**Looking through crystals of two elements for a target refractive index**

To find, among 9 crystals of two elements, the one with a refractive index of 1.64, within 0.05, I calculated the candidates one by one using PBE in VASP 6.6.1.

Each candidate's minimum direct gap was already available from earlier calculations, and the table below lists them.

| candidate | minimum direct gap (eV) |
|---|---|
| BP (wurtzite) | 2.735 |
| TiO2 (R32) | 3.744 |
| SiO2 (C222_1) | 5.537 |
| ZrO2 (I4_1/amd) | 4.106 |
| SrF2 (Pnma) | 6.967 |
| YF3 (ReO3 type) | 7.598 |
| MgF2 (fluorite) | 6.843 |
| TiO2 (I4_1/amd) | 2.401 |
| CaF2 (rutile) | 6.733 |

For crystals of two elements, earlier results show the minimum direct gap and refractive index mostly move in opposite directions: where the minimum direct gap is larger, the refractive index is mostly lower. That guided the choice. My first choice was CaF2, and its refractive index turned out to be 1.44. To bring the value up, the next candidate needed a smaller minimum direct gap, so I took SiO2 (5.537 eV), which gave 1.48. Since the result was below the target, I moved to ZrO2, with a smaller minimum direct gap of 4.106 eV, and got 2.11. After three runs, the search has come up empty. Going by the results so far and the rule we used to pick candidates, the crystal we want should have a minimum direct gap between 4.106 eV and 5.537 eV, but none of the untried candidates falls in that range. The closest we got was SiO2's, at 1.48.